The aim is to find the biaxial strain in the (111) plane at which the maximum zone-centre phonon frequency without LO shift of CoSi2 (fluorite) reaches 356 cm⁻¹, to within 1 cm⁻¹. This is answered with PBEsol calculations in VASP 6.6.1. The available runs are restricted to -1.5, -1, -0.5 and 0 %.

Starting at 0 % yields 345 cm⁻¹.

Next is -1 %, which gives 356 cm⁻¹. It was chosen because the first run, at an extreme of the range, gave a value below the target, so only one side of the range was left to search.

That lies within tolerance of the target of 356 cm⁻¹, and the search stops after two runs.